Tuning the density of Ge2Sb2Te5 (Cm) by biaxial strain in the (001) plane

The aim is to find the biaxial strain in the (001) plane at which Ge2Sb2Te5 (Cm) has a density of 5.725 g/cm³ to within 0.010 g/cm³. Each run is a SevenNet-l3i5 calculation in SevenNet. The accessible settings are limited to -2, -1, 0, +1 and +2 %.

Starting from 0 % gives 5.876 g/cm³. Because stretching a crystal usually lowers its density, a value that is too high points to +1 % as the next setting. That run gives 5.799 g/cm³. The last two runs, joined by a straight line, point to about +2.0 %. At +2 %, the nearest setting available, the result is 5.719 g/cm³. With the result this close to 5.725 g/cm³, within the tolerance, no further runs are needed. The search took three runs.